Which biaxial strain in the (0001) plane gives WMoTe4 (P-3m1) the wanted minimum direct gap

The task was to set the biaxial strain in the (0001) plane so that WMoTe4 (P-3m1) had a minimum direct gap of 0.85 eV, within 0.01 eV. Calculations with rev-vdW-DF2 in VASP answered it. We could run the calculations at -1.6, -0.8, 0, +0.8 and +1.6 % and at no other settings.

The first run was at 0 %. It gave 0.91 eV. This was too high. With one run only, the direction was unknown. A run at +1.6 % gave 0.79 eV.

A linear estimate put the target at about +0.80 %. The next run used +0.8 %, the nearest setting. Result: 0.85 eV. This was within the tolerance. The search stopped.